Of 11 crystals of space group P3m1 that contain sulfur, I want the one whose shear modulus is 23.5 GPa, within 0.4 GPa. Calculations with PET-OMat-S+D3(BJ) in UPET 0.3.1 are done for one candidate at a time.

The following table shows the formation energy of the candidates, as obtained in earlier calculations.

| candidate | formation energy (eV/atom) |
|---|---|
| Zr4Se3S5 | −1.55 |
| GeSn3Se4S4 | −0.38 |
| Mo4Te4Se3S | −0.49 |
| Ga8Se5S3 | −0.61 |
| Ga8Te2SeS5 | −0.55 |
| BiSbS2 | −0.35 |
| Zn2Hg2TeSe2S | −0.34 |
| Al8Te4Se3S | −0.46 |
| TiSn2Se5S | −0.62 |
| HfSnS4 | −1.12 |
| Al2In2Se3S | −0.59 |

Among crystals of space group P3m1 that contain sulfur, the formation energy and the shear modulus have mostly moved in opposite directions in earlier results: where the formation energy is higher, the shear modulus is usually lower. The search uses this as a guide.

First candidate: BiSbS2, with a shear modulus of 18.9 GPa. Since the value is too low, a lower formation energy is needed. TiSn2Se5S has −0.62 eV/atom and gives 19.7 GPa. The result is below the target. I turn to a crystal with a lower formation energy, HfSnS4 (−1.12 eV/atom), which gives 20.9 GPa. Too low, so I pick Zr4Se3S5, whose formation energy is lower at −1.55 eV/atom. Its result is 27.3 GPa. Summary after four runs: the search found no crystal. With 23.5 GPa as the target, the search rule and the results in hand place the wanted formation energy between −1.55 eV/atom and −1.12 eV/atom, and no remaining candidate has a value there. The closest result was 20.9 GPa, for HfSnS4.